Among 11 crystals of three elements, we want the one that reaches a Debye temperature of 230.06 K, within 10.00 K. We compute the Debye temperature with PET-OMAD-S in UPET, one crystal after another.

Here is the volume per atom for each candidate, taken from earlier calculations.

| candidate | structure | volume per atom (Å³) |
|---|---|---|
| La2AlSi | Amm2 | 26.52 |
| RbAg3Cl4 | Pm-3m | 23.48 |
| TiInCu2 | Heusler | 14.63 |
| ScAlN2 | P-4m2 | 12.27 |
| GePb6C5 | Pmm2 | 20.07 |
| Y3Zn2Tl | P-3m1 | 23.36 |
| HfTaC2 | R3m | 14.65 |
| Si5GeSn2 | P1 | 23.52 |
| K2PtCl4 | P4/mmm | 28.50 |
| Pd4Se5S3 | R3 | 18.41 |
| CdSiN2 | P3m1 | 12.03 |

Earlier results for crystals of three elements show that those with a larger volume per atom mostly have a lower Debye temperature. We use that to pick which candidate to try. We start with Si5GeSn2, and its Debye temperature comes out at 344.72 K. That is too high, so we pick a crystal with a larger volume per atom: K2PtCl4, at 28.50 Å³, which gives 171.40 K. A straight line through the last two results aims at a volume per atom near 26.81 Å³. So we run La2AlSi, whose volume per atom of 26.52 Å³ is the closest left, and get 227.39 K. That matches what we want, so this crystal is our answer.